**Shortest interatomic distance of Mg2Sn (Fm-3m) as a function of pressure**

We look for the pressure at which Mg2Sn (Fm-3m) has a shortest interatomic distance of 2.58 Å, within 0.02 Å. The runs use LDA in the unnamed code. The set of settings for which results can be obtained is limited to -2, -1, 0, 0.9, 2.1, 4.5, 9, 15 and 30 GPa.

A first calculation at 0 GPa returns 2.89 Å. The last result is too high, and pressure usually brings the atoms closer together. Accordingly, 2.1 GPa is tried next. It yields 2.85 Å. A line through the last two points meets the target at about 16.27 GPa. The run at 15 GPa, the nearest setting, yields 2.69 Å. From the last two runs, a straight line puts the target near 23.87 GPa. Taking the closest setting, 30 GPa, gives 2.59 Å. The deviation from the target 2.58 Å is within the tolerance. The search ends here.